Which of 8 crystals with the fluorite structure has a density of states near the Fermi level of 0.593 states/eV per atom, within 0.030 states/eV per atom? Density of states near the Fermi level is calculated for one candidate at a time with r2SCAN in VASP. The calculations use structures previously relaxed with PBE. Each candidate is listed with its known mean atomic mass.

| candidate | mean atomic mass (u) |
|---|---|
| PdO2 | 46.1 |
| AlMo2 | 73.0 |
| NiSi2 | 38.3 |
| TiH2 | 16.6 |
| CoSi2 | 38.4 |
| CoMo2 | 83.6 |
| RuSi2 | 52.4 |
| TiSi2 | 34.7 |

For crystals with the fluorite structure, earlier results indicate that the density of states near the Fermi level is mostly higher where the mean atomic mass is higher. Candidates are selected accordingly.

Candidate 1: CoSi2, result 0.329 states/eV per atom. Since the value is below the target, RuSi2 is chosen for its higher mean atomic mass (52.4 u). Result: 0.713 states/eV per atom. Linear estimate from the last two results: mean atomic mass ≈ 48.0 u. Nearest remaining candidate: PdO2 (46.1 u), result 0.603 states/eV per atom. This crystal fits the search, which ends after three runs.